Finding the strain along [100] under uniaxial stress that gives NiSi (Pmmn) a target Fermi velocity

We want the strain along [100] under uniaxial stress at which NiSi (Pmmn) has a Fermi velocity of 5.859 ×10⁵ m/s, give or take 0.006 ×10⁵ m/s. The runs below use LDA in CP2K. The choice is limited to -2.25, -1.5, -0.75 and 0 %, so any answer has to be one of those.

I started at 0 %, which gives 5.970 ×10⁵ m/s.
Too high on the first try, and that try was already at one end of the range. So the remaining candidates all lie on one side, and the next run uses -0.75 %, giving 5.961 ×10⁵ m/s.
Right direction, not far enough yet. The run at -2.25 % gives 5.858 ×10⁵ m/s.
The result is within the tolerance around the target, which ends the search after three runs.
Between the runs, 5.859 ×10⁵ m/s itself would be hit at around -2.235 %.